# Finding a crystal with a target density among crystals that contain carbon

We screen 9 crystals that contain carbon for a density of 10.421 g/cm³, allowing 0.300 g/cm³, with sequential PET-OMAD-S calculations in UPET 0.3.1.

The following table gives the known mean atomic mass of each candidate.

```
candidate   structure  mean atomic mass (u)
Zr3HfC2N2          Cm                    63
Ge4SnPb5C2         C2                   122
TaWPC            P3m1                   102
Nb5CN4           R-3m                    53
CaAl2C2         P-3m1                    24
Si2SnC3          P3m1                    35
TaNb2CN2         Immm                    68
CaMgC4           Cmmm                    19
SiSnC              Cm                    53
```

We select candidates using earlier results for crystals that contain carbon, in which a higher mean atomic mass mostly accompanies a higher density. Our first calculation, for TaWPC, gives 10.731 g/cm³. A lower mean atomic mass should lower the result, so we calculate TaNb2CN2, with 68 u, and find 10.489 g/cm³. With this result inside the tolerance, the search identifies this crystal and concludes after two runs.